**Screening crystals that contain tellurium for a target density**

Among 14 crystals that contain tellurium, a crystal is sought whose density equals 3.868 g/cm³ to within 0.200 g/cm³. Candidates are calculated one after the other with r2SCAN in GPAW 26.7.0. The known mean atomic masses of the candidates are listed in the table below.

```
candidate      structure  mean atomic mass (u)
In2CdTe4              P1                121.78
Zn4TeS3             Amm2                 60.66
GeBi2Te4           I-4m2                143.00
Hg3TeSeS            P3m1                140.07
Pb2TeSe             Pmma                155.24
Cd2TeS                Cm                 96.12
GaInTeSe            P2/m                 97.78
IrTe2               Pa-3                149.14
YAgTe2           P-42_1m                112.99
Ge2Sn2TeSe3       P4/mmm                 93.40
In2CdTe4             I-4                121.78
CaAlInTe2S2           C2                 71.60
MgTe         zinc blende                 75.95
NbSbTe4             Imma                120.84
```

Within crystals that contain tellurium, earlier results show a higher density mostly accompanying a higher mean atomic mass, which guides the selection.

For Cd2TeS, the first candidate, the calculated density is 5.363 g/cm³. The result lies above the target. Moving to a lower mean atomic mass, the next candidate is CaAlInTe2S2, at 71.60 u, and it gives 3.821 g/cm³. The result matches the target of 3.868 g/cm³, so this is the crystal that was looked for.